## Finding the share of P replaced by Sb at which AlGa7As5P3 (Pm) reaches a target mean nearest-neighbour distance

We sought the share of P replaced by Sb at which the mean nearest-neighbour distance of AlGa7As5P3 (Pm) reaches 2.4028 Å, within 0.0050 Å, using PET-MAD-S 1.6 calculations in UPET. Within this study, runs can be made at 0, 33.3, 66.7 and 100 % and at no other setting.

At 100 %, the initial calculation yields 2.4915 Å. 33.3 % was tried next, because the first run, made at the end of the range of settings, gave a value that was too high and left candidates on one side only. It gave 2.4275 Å. Linear estimation from the last two results places the target near 8 %, so we ran 0 %, which yields 2.3993 Å. No further settings were tried, as this value falls within the tolerance. The search thus required three runs.